Screening crystals of three elements for a target elastic constant C12

Which of 13 crystals of three elements has an elastic constant C12 of 61.0 GPa, within 8.0 GPa? The elastic constant C12 is calculated for one candidate at a time, with MACE-MPA-0 in MACE 0.3.16. We start from known values of the volume per atom. Earlier calculations give them for all candidates, as listed below.

```
candidate              volume per atom (Å³)
ZrTiCu2 (P4/mmm)                       16.1
ZrCoAs (half-Heusler)                  16.6
CuPbTe2 (P4/mmm)                       29.0
AlCu2Ag2 (R3m)                         15.2
Mg4MnO5 (I4/mmm)                       10.1
CoPdPt (P3m1)                          14.3
TaMn2B6 (P6/mmm)                        8.1
TiMoN (R3m)                            12.0
AlGaS3 (R-3)                           18.3
Zr5C2O3 (R-3m)                         12.7
NbPdSi (P-62m)                         15.0
ZrW4N5 (I4/m)                          11.0
TaCo2Ir (P4/mmm)                       13.2
```

Among crystals of three elements, a larger volume per atom mostly goes with a lower elastic constant C12. This follows from earlier results and guides the search. The first candidate is CoPdPt. Its elastic constant C12 comes out at 159.6 GPa. The value exceeds the target. AlGaS3, whose volume per atom is larger at 18.3 Å³, is calculated next. It gives 79.8 GPa. Since the value is too high, we move to a larger volume per atom. The candidate is CuPbTe2 (29.0 Å³), which gives 45.1 GPa. This search closes without a result. The target is 61.0 GPa. The results so far place the wanted volume per atom between 18.3 Å³ and 29.0 Å³. No untried candidate has a value there. The best result was 45.1 GPa, for CuPbTe2.